### Setting the volume per atom of InNi2 (P6_3/mmc) through the pressure

This section finds the pressure that gives InNi2 (P6_3/mmc) a volume per atom of 13.393 Å³. The tolerance is 0.060 Å³. PBE calculations in VASP are used. The choice of setting is limited to 0, 4, 8, 12 and 16 GPa.

The first run, at 0 GPa, gives 14.162 Å³. The value so far is too high. Since pressure lowers the volume per atom, the next setting is 4 GPa. It gives 13.766 Å³. A straight line through the last two runs reaches the target at about 7.8 GPa. The nearest available setting is 8 GPa. It gives 13.434 Å³. This is within the tolerance, so the search ends.